At what thickness of a film with (11-20) faces does the mean nearest-neighbour distance of LiPd (WC type) reach 2.612 Å, within 0.001 Å? Calculations with PET-OMat-S in UPET 0.3.1 were used to find out. Calculations are available only at the following settings: 5.5, 6.9, 8.2 and 9.6 Å.

A first calculation at 5.5 Å yields 2.616 Å. The first run sat at one end of the available settings and its value came out too high. That leaves only the settings on one side, so the next run uses 8.2 Å, which gives 2.605 Å. The target lies between the results at 5.5 Å and 8.2 Å, so the next run is at 6.9 Å, between the two. It gives 2.612 Å. That meets the target within the tolerance, which ends the search after three runs.

The runs described in this entry are summarised below, in the order in which they were run.

```json
[
  {"thickness (Å)": 5.5, "mean nearest-neighbour distance (Å)": 2.616},
  {"thickness (Å)": 8.2, "mean nearest-neighbour distance (Å)": 2.605},
  {"thickness (Å)": 6.9, "mean nearest-neighbour distance (Å)": 2.612}
]
```